The ionisation energy of Sb2Te3 (single layer) should reach 4.973 eV, within 0.006 eV. The biaxial strain in its plane needed for this is found by PBE+D3(BJ) calculations in VASP. Calculations are available only at -0.5, 0, +0.5 and +1 %.

The first run, at 0 %, gives 4.913 eV.

Too low, and the direction is not yet known. A probe at +1 % gives 4.977 eV. This lies within the tolerance, and the search is complete.